# Adjusting pressure to reach a target lattice parameter a for Ca2ZnN2 (I4/mmm)

Using PBE in SIESTA 5.4.2, I search for the pressure that gives Ca2ZnN2 (I4/mmm) a lattice parameter a of 3.5155 Å, with a tolerance of 0.0090 Å. Runs are possible at 0, 4, 8 and 16 GPa, and at no settings outside this list.

The first run, at 0 GPa, gives 3.5717 Å.

At this point the result was too high. It is known that pressure usually shortens the lattice parameters, so the next run used 4 GPa and gave 3.5151 Å. The value is within the tolerance, which completes the search in two runs.